This search looked for a crystal among 10 films with (100) faces that contain phosphorus whose ionisation energy was 5.11 eV to within 0.02 eV. Each candidate was calculated separately with PBEsol in VASP 6.6.1.

Earlier calculations had already given mean nearest-neighbour distance for every candidate. These values are listed below.

| candidate | crystal structure | film | mean nearest-neighbour distance (Å) |
|---|---|---|---|
| AlGa4P5(100) | I-4m2 | 3.9 Å | 2.2850 |
| AlInP2(100) | Pmn2_1 | 8.0 Å | 2.3790 |
| AlGa4As4P(100) | I-4m2 | 6.0 Å | 2.4162 |
| Ga3AsP2(100) | I-4m2 | 7.8 Å | 2.3508 |
| Al2GaAs2P(100) | Imm2 | 4.0 Å | 2.3500 |
| YPO4(100) | – | 10 Å, O at the surface | 1.6688 |
| Al2Ga2SbP2Cl3(100) | – | 10 Å, Sb at the surface | 2.3724 |
| Ga5As3P2(100) | Imm2 | 7.9 Å | 2.3650 |
| AlIn2SbP2(100) | Imm2 | 8.4 Å | 2.4926 |
| In5P3N2(100) | Imm2 | 3.9 Å | 2.2386 |

For films with (100) faces that contain phosphorus, earlier results indicated that ionisation energy mostly fell as mean nearest-neighbour distance rose, with a larger mean nearest-neighbour distance giving a lower ionisation energy. Candidates were chosen accordingly. The first calculation, for AlIn2SbP2(100), gave 4.95 eV. To bring the value up toward the target, AlGa4As4P(100) was taken next for its smaller mean nearest-neighbour distance of 2.4162 Å. The result was 5.13 eV. The tolerance was met with this crystal, and the search ended.